Search among crystals of space group R3m that contain arsenic for a given maximum zone-centre phonon frequency without LO shift

One candidate at a time, SevenNet-l3i5 calculations in SevenNet 0.13.0 give the maximum zone-centre phonon frequency without LO shift of 11 crystals of space group R3m that contain arsenic, until one reaches 272 cm⁻¹ within 9 cm⁻¹. The bulk modulus of each candidate is known from earlier calculations:

| candidate | bulk modulus (GPa) |
|---|---|
| MgSnAs2 | 42.7 |
| Ga2In3AsP4 | 60.2 |
| Ga5SbAs3P | 60.2 |
| BeGeAs2 | 73.2 |
| AlGaSbAs | 52.5 |
| AlInBiAs | 40.7 |
| AlBSbAs | 66.9 |
| In7As3P4 | 53.1 |
| Al2Ga3AsP4 | 75.0 |
| Ga7As5N2 | 66.2 |
| CoCuSi2As2 | 133.3 |

Earlier results for crystals of space group R3m that contain arsenic show that those with a higher bulk modulus mostly have a higher maximum zone-centre phonon frequency without LO shift, which guides the choice.

First, Ga5SbAs3P is calculated: 320 cm⁻¹.

Too high, so we move to a lower bulk modulus: AlGaSbAs, with 52.5 GPa, gives 293 cm⁻¹.

The last two results, joined by a straight line, point to a bulk modulus of about 46.5 GPa. The nearest candidate left is MgSnAs2 (42.7 GPa), which gives 272 cm⁻¹.

This lies within tolerance, so this crystal is the one sought.